### Finding a target maximum instantaneous d-shell moment within crystals of space group Pm-3m

Among 10 crystals of space group Pm-3m, I search for a maximum instantaneous d-shell moment of 0.97 μB within 0.02 μB, using PBEsol+DMFT in w2dynamics 1.1.5 on the bands of Quantum ESPRESSO 7.5 for one candidate after another. I used structures that had been relaxed beforehand with r2SCAN. The DMFT results are for the paramagnetic state at 600 K.

For each candidate, the maximum lasting d-shell moment is available from earlier calculations:

| candidate | max. lasting moment of a d shell (μB) |
|---|---|
| HfV3N4 | 0.893 |
| Ta3MoC4 | 0.176 |
| Ni3IrSi8 | 0.024 |
| ZrV3N4 | 0.915 |
| TiGa3N4 | 0.286 |
| Nb15In | 0.133 |
| TiTa3C4 | 0.054 |
| TiV3N4 | 0.619 |
| Ti3CrN4 | 2.297 |
| Ti4O | 0.199 |

I chose candidates with this in mind: among crystals of space group Pm-3m, earlier results show that the maximum instantaneous d-shell moment is mostly larger where the maximum lasting d-shell moment is larger.

My first calculation is for TiGa3N4 and gives 1.39 μB. To bring the value down, I pick Ni3IrSi8, with a smaller maximum lasting d-shell moment (0.024 μB), and get 0.97 μB. This is the crystal I was looking for.